Among 10 crystals of four elements, the aim is a minimum direct gap of 1.891 eV (tolerance 0.020 eV). Candidates are calculated one by one using LDA in PySCF. The crystal structures were relaxed beforehand with r2SCAN+rVV10.

For all candidates, the mean atomic mass is available beforehand:

```
candidate,mean atomic mass (u)
HfPt2SnS8 (P2/m),78.7
Ge2BiSbTe5 (P3m1),123.8
ScGeBi3S7 (P3m1),80.7
LaNbPb2O6 (Pmm2),74.2
Mo2Te2SeS (P3m1),93.0
GeSnSeS (P2_1/m),75.6
Ge4SnTe4Se (R3m),99.9
Mo4Te4Se3S (Pm),96.9
ScGeBi3Te7 (P3m1),136.5
PtSnSe2S2 (Pm),89.3
```

For crystals of four elements, a smaller minimum direct gap has mostly been found together with a higher mean atomic mass, and the selection relies on this.

We start with Mo4Te4Se3S, which gives 0.974 eV.

To raise the result, the search moves to a lower mean atomic mass with GeSnSeS (75.6 u), which gives 0.863 eV.

The rule of thumb fails for GeSnSeS, whose result moved away from the target. The mean atomic mass alone does not decide the outcome. Since the value lies below the target, we choose LaNbPb2O6, a crystal with a lower mean atomic mass (74.2 u). It returns 1.900 eV.

No further candidates need to be examined, since this crystal meets the tolerance.